Screening crystals that contain aluminium for a target formation energy

Here the question is which crystal among 15 crystals that contain aluminium reaches a formation energy of -0.49 eV/atom, within 0.08 eV/atom. We calculate the formation energy candidate by candidate with r2SCAN in VASP.

The following table shows the mean nearest-neighbour distance for each candidate, as obtained in earlier calculations.

| candidate | structure | mean nearest-neighbour distance (Å) |
|---|---|---|
| MgAlInTe2S2 | C2 | 2.43 |
| YAl2BiO6 | P-3m1 | 1.94 |
| AlGa4Sb3As2 | Imm2 | 2.52 |
| Al2CdSO3 | R-3m | 2.05 |
| Sc2AlGaAs4 | Amm2 | 2.52 |
| GaAlN2 | Cm | 1.90 |
| LaAl2As2 | P-3m1 | 2.63 |
| Al3GaIn2As3P3 | Cm | 2.42 |
| Ta6AlSiC4 | P-6m2 | 2.29 |
| AlIn3P2O10 | P1 | 1.69 |
| Al3Ga5P4N4 | P1 | 2.04 |
| AlCu3 | Fm-3m | 2.50 |
| YAlN2 | R-3m | 2.21 |
| Al3InSbAsP2 | Pm | 2.44 |
| AlIn2Bi3 | P3m1 | 2.84 |

Among crystals that contain aluminium, earlier results show that the formation energy is mostly higher when the mean nearest-neighbour distance is larger, which gives us a sensible order in which to test the candidates. As a first candidate we take AlGa4Sb3As2, which gives -0.31 eV/atom. The result lies above the target. Following the rule of thumb, we pick a crystal whose mean nearest-neighbour distance is smaller, namely Al3InSbAsP2 (2.44 Å), and obtain -0.46 eV/atom. This matches the target of -0.49 eV/atom, so the search stops after two runs.